Determination of the share of S replaced by Te at which WMoSe2S2 (Pm) attains a prescribed effective hole mass

The share of S replaced by Te at which the effective hole mass of WMoSe2S2 (Pm) reaches 0.939 mₑ, within 0.020 mₑ, is determined from calculations with PBE+D3(BJ) in GPAW. The set of settings for which runs are possible is limited to 25, 50, 75 and 100 %.

The first calculation, at 100 %, gives 1.428 mₑ. A value that was too high was obtained at the extreme setting used first, so that only one side of the range was left to be searched. The calculation with 50 % gave 1.012 mₑ. The change moved the result towards the target without reaching it, so the setting is advanced further to 25 %. This gives 0.930 mₑ. The result therefore agrees with the target of 0.939 mₑ within the tolerance, so no further runs were made. In total, three runs were required. The setting that would give exactly 0.939 mₑ is estimated by interpolation to be about 27.7 %.